## Tuning the density of KNaFeF4 (I4mm) by pressure

Calculations with PET-OMat-S in UPET 0.3.1 were used to determine the pressure for which KNaFeF4 (I4mm) reaches a density of 3.12 g/cm³, within 0.03 g/cm³. Calculations are available only at 0, 3, 6, 9 and 12 GPa, so the answer is limited to these settings.

We started at 6 GPa, which gives 3.29 g/cm³. Given that pressure raises the density, a value that is too high points toward 0 GPa, and the run there gave 2.95 g/cm³. A linear estimate from the last two runs points to about 3.0 GPa. We used 3 GPa, as near to this as possible, and found 3.13 g/cm³. That settles it: 3 GPa gives 3.13 g/cm³, which meets the target.